# Finding the strain along [1-100] under uniaxial stress that gives Ga2SeS (P-6m2) a chosen minimum direct gap

The strain along [1-100] under uniaxial stress is varied until the minimum direct gap of Ga2SeS (P-6m2) comes to 1.16 eV, within 0.02 eV. The runs use optB88-vdW in SIESTA. The structures come from an earlier relaxation with PBE+D3(BJ). Only -2, -1, 0, +1 and +2 % are possible as settings for the runs.

Starting at 0 %, the calculation gives 1.05 eV. The value is too low. With only one run the direction is unknown, so the next run is at +2 %. It gives 0.85 eV. A straight line through the last two runs reaches the target at about -1.1 %. The nearest available setting is -1 %, which gives 1.13 eV. The direction was right, but the step was too short. Going further to -2 % gives 1.22 eV. Both -2 % and -1 % fall outside the tolerance, although the target of 1.16 eV lies between their results. They are neighbours, so no setting remains between them. The nearest result is that of -1 %, 1.13 eV. A straight line through the two results meets the target near -1.3 %.